Among 14 crystals of four elements, the aim is to find a crystal with a formation energy of 0.439 eV/atom, within 0.100 eV/atom. Each candidate is calculated in turn, using PBE in CP2K 2026.2.

For all candidates the mean atomic mass is known in advance, as the following table shows.

```
candidate            mean atomic mass (u)
Na2TaNbO6 (Amm2)                     41.6
HfSiGe2O8 (Pmmm)                     40.0
Al4Sb2PN (R3m)                       49.6
CoPt3Si2Ge2 (Pm)                    105.7
Si3Ge3Pb2C2 (R3m)                    74.1
Al2GaSb2As (Imm2)                    73.7
Lu2Ru2SiGe (Pmn2_1)                 108.8
TaSi2Ge2C (Imm2)                     65.7
ZrSnTeS3 (P1)                        72.3
YGaInN3 (Imm2)                       52.6
CdW6SiSe6 (P-6)                     122.7
AlGa3Sb3P (P3m1)                     79.1
V2WCN2 (P3m1)                        54.3
KNa2AlF6 (Fm-3m)                     22.6
```

For crystals of four elements, a higher mean atomic mass has mostly been found together with a higher formation energy in earlier results. The search uses this to decide which candidate to calculate next.

The search starts with YGaInN3, and the calculation gives -0.434 eV/atom.

Since the result lies below the target, a crystal with a higher mean atomic mass is taken next: Si3Ge3Pb2C2, at 74.1 u, which gives 0.507 eV/atom.

This crystal satisfies the target within the tolerance, which ends the search after two runs.